**CdHgSeS (R3m): mean nearest-neighbour distance as controlled by pressure**

The aim is to find the pressure at which CdHgSeS (R3m) has a mean nearest-neighbour distance of 2.557 Å (tolerance 0.003 Å). Calculations were run with PBEsol in VASP. The available settings are limited to 0, 1, 2 and 4 GPa.

A first calculation at 0 GPa returns 2.570 Å. The current value is too high, and pressure usually brings the atoms closer together. The search therefore continued with 2 GPa, which produced 2.542 Å. Drawing a straight line through the last two results puts the target near 0.9 GPa. At 1 GPa, the nearest setting available, the value is 2.555 Å. The value is accepted, being within the tolerance, and the search ends.

The following table sets out each of these runs in turn, from first to last.

| pressure (GPa) | mean nearest-neighbour distance (Å) |
|---|---|
| 0 | 2.570 |
| 2 | 2.542 |
| 1 | 2.555 |